Finding a crystal with a chosen mean nearest-neighbour distance among crystals that contain silicon

Among 9 crystals that contain silicon, we search for one with a mean nearest-neighbour distance of 2.60 Å within 0.03 Å, calculating each candidate separately with PBEsol in VASP 6.6.1. The candidates and their known mean atomic masses are listed in the table.

| candidate | structure | mean atomic mass (u) |
|---|---|---|
| MnW2Si | Heusler | 112.7 |
| HfTaSi4 | Amm2 | 78.6 |
| Si6GeSn4C | Pc | 60.7 |
| Ta4V6SiSn | P-3m1 | 98.0 |
| CrSi2 | fluorite | 36.1 |
| SiGe5N8 | I-4 | 35.9 |
| Ni3Pt2Si3Ge2 | P3m1 | 79.6 |
| TaSi3C4 | Pm | 39.2 |
| BaLaAl2Si2 | P6mm | 64.4 |

The next candidate was chosen using a trend from earlier results for crystals that contain silicon: a higher mean atomic mass mostly goes with a larger mean nearest-neighbour distance.

SiGe5N8 is calculated first, with a result of 1.81 Å. The value lies below the target. The next candidate, Ta4V6SiSn, has a higher mean atomic mass of 98.0 u and gives 2.58 Å. The result matches the target of 2.60 Å within the tolerance, so this crystal is the one sought.